# Screening of crystals of space group R3m for a given longitudinal speed of sound

This search aims to identify, among 12 crystals of space group R3m, one whose longitudinal speed of sound equals 3.95 km/s within 0.20 km/s. The longitudinal speed of sound of each candidate is computed individually with PET-OMat-S in UPET. The following table gives, for each candidate, the mean nearest-neighbour distance taken from earlier calculations.

<table>
<tr><th>candidate</th><th>mean nearest-neighbour distance (Å)</th></tr>
<tr><td>HfSi4C5</td><td>1.9261</td></tr>
<tr><td>HfFe2MoSb2</td><td>2.4973</td></tr>
<tr><td>AlBAsN</td><td>1.8038</td></tr>
<tr><td>ZnCuTeS</td><td>2.3746</td></tr>
<tr><td>AlCdSbS</td><td>2.4810</td></tr>
<tr><td>CuGeAsSe</td><td>2.4013</td></tr>
<tr><td>Ti3Mo2C2N3</td><td>2.1266</td></tr>
<tr><td>TiSiC2</td><td>1.9474</td></tr>
<tr><td>MgCoO2</td><td>1.9934</td></tr>
<tr><td>NbSi3Ge3C</td><td>2.1267</td></tr>
<tr><td>Cd5Hg2S7</td><td>2.5737</td></tr>
<tr><td>Mg5Te4S</td><td>2.7058</td></tr>
</table>

Among crystals of space group R3m, earlier results indicate that a larger mean nearest-neighbour distance mostly goes with a lower longitudinal speed of sound. The search uses this as a guide.

The first candidate is MgCoO2, with a calculated longitudinal speed of sound of 6.70 km/s.

To bring the result down, a candidate with a larger mean nearest-neighbour distance is needed. The next calculation is for CuGeAsSe, with a mean nearest-neighbour distance of 2.4013 Å, and gives 4.26 km/s.

The straight line defined by the two most recent results reaches the target at a mean nearest-neighbour distance near 2.4531 Å. Accordingly, AlCdSbS is calculated next, its mean nearest-neighbour distance of 2.4810 Å being the closest among those left. The result is 4.22 km/s.

This is above the target, so a crystal with a larger mean nearest-neighbour distance is taken next. The choice is HfFe2MoSb2, whose mean nearest-neighbour distance is 2.4973 Å, and it gives 4.88 km/s.

With HfFe2MoSb2, the search moved away from the target rather than toward it, in contradiction to the rule of thumb. Evidently more than the mean nearest-neighbour distance is involved. The search is carried on from here. Since the value exceeds the target, the next candidate should have a larger mean nearest-neighbour distance. The calculation for Cd5Hg2S7, whose mean nearest-neighbour distance is 2.5737 Å, gives 3.77 km/s.

This satisfies the tolerance, so the crystal is the one sought. The search required five runs in total.